A search among crystals that contain aluminium for a given maximum atomic spin moment

The target is a maximum atomic spin moment of 3.88 μB, within 0.20 μB. There are 15 crystals that contain aluminium to choose from. Each is calculated in turn with PBE+U in VASP. For each candidate, earlier calculations provide the volume per atom. These values are given in the table.

```
candidate,volume per atom (Å³)
Gd2AlGe3 (Pnma),21.8
AlFe2F9 (P-3m1),13.8
EuMgAl3Co (Pmma),19.3
EuAl2Au2 (P4/nmm),21.3
Al2CuO4 (spinel),9.7
Eu2Al2Ga6Os (P4/mmm),20.2
KV3AlO8 (Cm),11.2
Li2Mn2Al2O7 (P-31c),13.6
GdAl10Cu2 (Cmcm),16.7
Eu3Al2Ge4O14 (P321),13.2
Mn3Al2InO9 (Cmc2_1),10.8
AlFe3B6O15 (R3),11.2
GdAlGa2 (R-3m),19.9
LiMnAlF6 (P321),11.3
MnAl3GaO7 (Cmme),12.4
```

For crystals that contain aluminium, earlier results link the volume per atom and the maximum atomic spin moment. A larger volume per atom mostly means a larger maximum atomic spin moment. The choice of candidates follows this rule.

The search begins with Gd2AlGe3. Its maximum atomic spin moment is 6.95 μB.

The value exceeds the target. GdAl10Cu2, whose volume per atom is smaller at 16.7 Å³, is calculated next. It gives 6.95 μB.

Since the value is too high, we move to a smaller volume per atom. The candidate is Mn3Al2InO9 (10.8 Å³), which gives 3.76 μB.

This crystal is the one we looked for. The search ends here.